Runs with PBE in CP2K 2026.2 are used to find a crystal with a band gap of 2.730 eV, within 0.100 eV. There are 9 crystals that contain lithium to choose from, and they are calculated one at a time. Before these calculations, all structures were relaxed with PBEsol. The candidates and their known mean atomic mass are listed below.

| candidate | structure | mean atomic mass (u) |
|---|---|---|
| CsLiBi2O6 | R32 | 65.4 |
| Li3Ni3AgO8 | R-3m | 28.9 |
| LiSbO2 | C2/c | 40.2 |
| Li2MnCl4 | Cmmm | 30.1 |
| NaLiNb2O6 | R32 | 31.2 |
| LiTa2CuO6 | R32 | 52.8 |
| LiCuS2 | Pnnm | 33.7 |
| Li4TeO5 | P-1 | 23.5 |
| NaLiTiMoO6 | R3 | 27.0 |

The choice of candidates is guided by earlier results. For crystals that contain lithium, those with a higher mean atomic mass mostly have a smaller band gap. The first candidate is Li3Ni3AgO8. Its band gap comes out as 0.000 eV. This result is too low. A crystal with a lower mean atomic mass is therefore next. This is Li4TeO5, with a mean atomic mass of 23.5 u. It gives 2.725 eV. The tolerance is met. The search ends after two runs.